This search uses LDA in SIESTA 5.4.2 to find out at which strain along [100] under uniaxial stress the volume per atom of Pt4Si3Ge (Pm) comes to 15.03 Å³, within 0.01 Å³. The available settings are limited to -2, -1, 0, +1 and +2 %.

First up is 0 %, giving 15.07 Å³.

The current value is too high. It is known that stretching a crystal usually gives it more volume, so −1 % is the sensible next setting. It gives 15.03 Å³. This is close enough to 15.03 Å³, and the search ends.